Calculations with r2SCAN-L in VASP were run for Cr2B (I4/mcm) to find the share of B replaced by C giving a lattice parameter a of 5.030 Å, within 0.010 Å. Only the settings 0, 25, 50, 75 and 100 % were accessible to the calculations.

We started at 0 %, which gave 5.107 Å.

The opening run sat at one end of the range of settings, and its result was too high. That left settings on one side only, and the run at 50 % that followed gave 5.034 Å.

This was close enough to the target, and we stopped the search at that point.